# Selecting among films with (001) faces by ionisation energy

Which of 11 films with (001) faces has an ionisation energy of 4.54 eV, within 0.10 eV? To answer this, the ionisation energy is calculated with PBE in VASP 6.6.1 for one candidate after another. The crystal structures had been relaxed with PBEsol before these calculations were run. The following table gives the band gap of the candidates, based on earlier calculations.

| candidate | crystal structure | film | band gap (eV) |
|---|---|---|---|
| Ge(001) | P4_32_12 | 10.5 Å, H-capped | 1.19 |
| Ge2SnO6(001) | C2/c | 8.0 Å | 1.08 |
| SnO2(001) | P4_2/mnm | 8.0 Å | 0.63 |
| PtP2(001) | Pa-3 | 5.7 Å | 0.52 |
| MgSnS2(001) | – | 10 Å, Sn at the surface | 0.68 |
| FeF2(001) | rutile | 5.6 Å | 0.17 |
| GeSnO4(001) | – | 8 Å, O at the surface | 1.01 |
| LiAlO2(001) | P4_12_12 | 6.3 Å | 3.89 |
| PbF2(001) | P2_12_12_1 | 16.1 Å | 4.15 |
| SnSO(001) | P2_13 | 5.7 Å | 0.58 |
| TiSiO4(001) | P2_1 | 4.8 Å | 0.92 |

Since earlier results for films with (001) faces mostly pair a larger band gap with a higher ionisation energy, the band gap of each candidate serves as a guide to its ionisation energy.

Starting with PtP2(001), the calculated ionisation energy is 5.39 eV. This is too high, so the next candidate has a smaller band gap: FeF2(001), whose band gap is 0.17 eV. It gives 4.54 eV. This is the crystal the search was looking for.